# Setting the volume per atom of Ta6SiGe (Pm-3) through the biaxial strain in the (001) plane

For Ta6SiGe (Pm-3), a volume per atom of 16.85 Å³ is wanted, within 0.04 Å³. The biaxial strain in the (001) plane that gives it is found from r2SCAN calculations in VASP. Calculations can be carried out at -2, -1, 0, +1 and +2 %, and at no other settings.

The starting point is -1 %. There, 16.65 Å³ is found. +1 % is chosen next. The reason is that the current value is too low and stretching a crystal usually gives it more volume. The run at +1 % gives 17.05 Å³. The last two runs are joined by a straight line. It meets the target at about 0.0 %. At 0 %, the nearest setting, 16.85 Å³ is found. This is within the tolerance, and the search ends.